Calculations with PET-OMat-S, run in UPET, were used to find the biaxial strain in the (001) plane that brings the volume per atom of YHg (CsCl type) to 26.107 Å³, allowing a deviation of 0.040 Å³. Calculations for this entry are available only at -2, -1, 0, +1 and +2 %.

The search begins at 0 %, where the result is 25.849 Å³. So far the result is too low. It is known that stretching a crystal usually gives it more volume, so +2 % is the natural next step, and it gives 26.324 Å³.

Taking a straight line through the previous two runs, the target falls at about +1.1 %, and the closest setting that can be used, +1 %, produces 26.084 Å³. The result lies within the allowed deviation from the target, so the search ends after three runs.